This search looked for the biaxial strain in the (0001) plane that brought the minimum direct gap of Si3Ge3N8 (P-6) to 3.24 eV, within 0.04 eV, using PBEsol+D3(BJ) calculations in SIESTA. All crystal structures came from an earlier relaxation with PBEsol. The settings open to the runs were limited to -1.2, 0, +1.2 and +2.4 %.

The first calculation was done at +1.2 % and gave 2.98 eV. The value was below the target. With only one run the direction was unknown, so a second run followed at +2.4 %, giving 2.63 eV. The straight line through the two latest points met the target at about +0.3 %. At 0 %, the nearest available setting, the result was 3.25 eV. That value was close enough to 3.24 eV, and the search stopped there, having taken three runs.